For AlGa2In3Sb6 (Cm), the biaxial strain in the (001) plane is sought at which the volume per atom amounts to 31.064 Å³, with a tolerance of 0.070 Å³. Calculations with PBEsol in VASP serve to find it. The settings open to calculation are restricted to -1.5, -0.75, 0, +0.75 and +1.5 %.

The starting point is 0 %, for which 31.686 Å³ is found.

Because the current result is too high and stretching a crystal usually gives it more volume, the search proceeds to -1.5 %. The value found there is 31.018 Å³. The deviation from the target of 31.064 Å³ is within the tolerance, so the search stops here, after two runs in all.